For WMoTeSe3 (P3m1), I look for the pressure at which the lattice parameter c comes to 12.633 Å, within 0.020 Å, using PBE+D3(BJ) in GPAW 26.7.0. I can run the calculations at 0, 1.5, 3 and 4.5 GPa and at no other settings.

I start at 1.5 GPa and get 12.785 Å. At this point the result is too high, and pressure usually shortens the lattice parameters. That points to 3 GPa, and the run there gives 12.636 Å. With 12.636 Å at 3 GPa, the target is met after two runs.